In this exercise we ask at which biaxial strain in the (001) plane the lattice thermal conductivity at 300 K of Si (diamond) reaches 129.7 W/(m K), within 0.2 W/(m K). We answer the question with PBEsol calculations in VASP 6.6.1. You are limited to the settings -2.25, -1.5, -0.75 and 0 %, and no runs can be made at values in between.

Our first run is at 0 %, and it comes out at 131.2 W/(m K). Since the first run already sat at an end of the range and came out too high, the search can only move the other way. −0.75 % gives 130.8 W/(m K).

Fitting a straight line through the last two runs, we expect the target at about −2.81 %, so the next run is at −2.25 %, the nearest possible setting. It gives 127.5 W/(m K). If we draw a straight line through the two most recent results, it meets the target near −1.25 %. We therefore run at −1.5 %, the closest setting we can use, and get 129.6 W/(m K). This is close enough to 129.7 W/(m K), so the answer is −1.5 %, where we obtain 129.6 W/(m K). The search took four runs.

For reference, all of these runs are collected in the following table in the order they were made.

| strain (%) | lattice thermal conductivity at 300 K (W/(m K)) |
|---|---|
| 0 | 131.2 |
| −0.75 | 130.8 |
| −2.25 | 127.5 |
| −1.5 | 129.6 |